**Searching over the strain along [001] under uniaxial stress for a target mean nearest-neighbour distance in Na3CoO3 (I-43m)**

For Na3CoO3 (I-43m), which strain along [001] under uniaxial stress gives a mean nearest-neighbour distance of 2.025 Å, to within 0.001 Å? Calculations with PBE, run in VASP, will tell us. The runs are restricted to -2.25, -1.5, -0.75 and 0 %, and no other settings can be used.

The first calculation is made at 0 % and gives 2.034 Å. At this stage the value is too high. We know that stretching a crystal usually moves its atoms apart, so we move to −1.5 % and obtain 2.025 Å. This meets the target: at −1.5 %, the result is 2.025 Å. The search took two runs.